### Matching a target volume per atom within crystals that contain antimony

Using MACE-MPA-0 in MACE, the volume per atom was computed candidate by candidate to find, among 13 crystals that contain antimony, one at 25.99 Å³ within 0.80 Å³. The previously known mean atomic mass of the candidates is tabulated below.

```
candidate     structure  mean atomic mass (u)
Li3SbO4          I4/mmm                 25.82
LiZnSb           P6_3mc                 64.69
Ba2AgSb         Heusler                126.07
Al3SbAsP3          Pmm2                 46.32
Al3SbAsP           Imm2                 51.43
In2AuSb           F-43m                137.09
Ga2In6SbAsP6         Cm                 75.68
Ca4SbPO            I4mm                 47.01
GaSbP2             P3m1                 63.36
GaInSbAs           Pmm2                 95.31
Ca2SbPO6          Fm-3m                 32.89
GaIn3Sb3P          Amm2                101.30
Zr2TlSbO6          Amm2                 60.46
```

Among crystals that contain antimony, a higher mean atomic mass had mostly gone with a larger volume per atom in earlier results, and this was used to select the next candidate.

The first candidate was GaIn3Sb3P, with a calculated volume per atom of 32.26 Å³. This result was too high, so a crystal with a lower mean atomic mass was taken next: Ga2In6SbAsP6, with 75.68 u, gave 26.57 Å³. The result met the target of 25.99 Å³ within the tolerance, and this crystal was taken as the one sought.